### Finding the pressure for a set lattice parameter a in Ge2SnTe3 (I4/mmm)

Runs with PBEsol in the unnamed code determine the pressure at which Ge2SnTe3 (I4/mmm) has a lattice parameter a of 4.24 Å, within 0.01 Å. Runs are possible at 0, 1.5, 3, 4.5 and 6 GPa only.

At 3 GPa, the first calculation gives 4.21 Å.

The value so far is too low. Since pressure usually shortens the lattice parameters, the search moves to 1.5 GPa, which gives 4.24 Å.

This lies within the tolerance, so the search stops here.